# Screening crystals of four elements by formation energy

This part of the data set looks for a crystal among 11 crystals of four elements whose formation energy is −1.661 eV/atom, to within 0.100 eV/atom. Candidates are calculated one after the other with MACE-MPA-0+D3(BJ) in MACE. The following table lists the candidates together with their mean nearest-neighbour distance, which earlier calculations had already provided.

```
candidate   structure  mean nearest-neighbour distance (Å)
CaTiAl2O6         R32                                 1.89
HfTiSi2O8          P2                                 1.81
CuSiBiS           R3m                                 2.31
MgHf2ZnO6          R3                                 2.04
Ca2InSbO6      P4/mmm                                 2.13
BeCdSeS          P3m1                                 2.24
ZnCdSnO4         Pmma                                 2.05
ScGaIn2As4       P3m1                                 2.58
Sr2HfTiO6       Fm-3m                                 2.15
HfTiAl4O10       Amm2                                 1.87
In2CdSe2S2         C2                                 2.54
```

In earlier results for crystals of four elements, a higher formation energy mostly appears together with a larger mean nearest-neighbour distance, and the search used this relation to decide which candidates to calculate.

For HfTiSi2O8, the first crystal tried, the result is −3.096 eV/atom.

Since the value lies below the target, the search moves to a larger mean nearest-neighbour distance and takes ZnCdSnO4 (2.05 Å), which yields −1.615 eV/atom.

This crystal is the one that was looked for, and the search stopped here.